Using VASP 6.6.1 with rev-vdW-DF2, the workflow calculates the volume per atom of 12 crystals of four elements one by one until it finds a value of 22.9 Å³, within 0.4 Å³. Already known for every candidate, the mean atomic mass is given in the following table.

```
candidate,structure,mean atomic mass (u)
In2Ge2Te4S,R3m,101.9
Hf2TiSe3S3,P3m1,82.0
PtWTe2Se2,P2/m,132.0
Co2P2Se3S3,R3,51.3
TiMoTe2Se2,P-6m2,92.8
La2AlCoO6,P4/mmm,46.0
InGeBiS4,R3m,75.0
TiMoSe3S,P3m1,68.8
AlAuBi2Se5,P3m1,115.2
NbSiSnC,Pmm2,62.9
NbSi7Ge4C4,P3m1,39.3
VGe2SbSe5,P3m1,79.2
```

Since, among crystals of four elements, the volume per atom has mostly been larger where the mean atomic mass is higher, the workflow takes this into account when choosing the next candidate.

Beginning with PtWTe2Se2, the workflow obtains a volume per atom of 24.2 Å³. With the last result too high, In2Ge2Te4S is chosen next for its lower mean atomic mass of 101.9 u. Its calculation gives 28.1 Å³. For In2Ge2Te4S the value moved away from the target, which the rule of thumb did not predict. The mean atomic mass therefore does not decide the outcome alone, and the search continues. Since the result lies above the target, a crystal with a lower mean atomic mass is taken next: TiMoSe3S, at 68.8 u, which gives 20.4 Å³. A straight line through the last two results puts the target at a mean atomic mass of about 79.5 u. Of the remaining candidates, VGe2SbSe5 comes closest with 79.2 u, and it gives 23.0 Å³. The result matches the target of 22.9 Å³ within the tolerance, so the search stops with this crystal.